**Setting the lattice parameter a of Tl3AsSe2S (Cm) through the pressure**

You want to know what pressure brings the lattice parameter a of Tl3AsSe2S (Cm) to 6.99 Å, give or take 0.02 Å. I find out with PBEsol in Quantum ESPRESSO. Keep in mind that the setup allows 0, 2, 4 and 8 GPa and nothing else.

The first run, at 2 GPa, gives 7.10 Å. At this point the result is too high, and pressure usually shortens the lattice parameters. That points to 8 GPa, and the run there gives 6.87 Å. The linear estimate from the last two runs puts the target at about 4.9 GPa. At 4 GPa, the closest setting I can use, the value is 7.00 Å. This meets the target 6.99 Å within the tolerance, so no further runs are needed.